We ask at which strain along [110] under uniaxial stress the density of Ba2TiSnO6 (P4/mmm) reaches 6.601 g/cm³, within 0.008 g/cm³, and answer this with PBEsol calculations in VASP. Calculations are available only at the following settings: 0, +1.5, +3 and +4.5 %.

At 0 %, the initial run returns 6.714 g/cm³. The current value is too high, and the physics offers a clear guide here: stretching a crystal usually lowers its density. Following this, the search turns to +1.5 %, where the value is 6.659 g/cm³. A straight line through the last two runs reaches the target at about +3.1 %. The nearest available setting is +3 %, which gives 6.604 g/cm³. With the result now inside the tolerance, the search ends. It required three runs in all.

The runs discussed so far are gathered below, arranged in the sequence in which they were performed.

```
strain (%)	density (g/cm³)
0	6.714
1.5	6.659
3	6.604
```